The pressure giving AlGa2InO6 (Cm) a minimum direct gap of 1.716 eV (within 0.040 eV) is sought. Each run uses PW91 in GPAW. Structures relaxed beforehand with PBE. Runs are available only at 0, 3, 6, 9 and 12 GPa.

Start at 6 GPa. Result: 2.389 eV. High by more than the tolerance. Second point at 3 GPa: 1.909 eV. Right direction, not far enough. Next at 0 GPa: 1.736 eV. This is within the tolerance around the target of 1.716 eV, so the search ends here after three runs.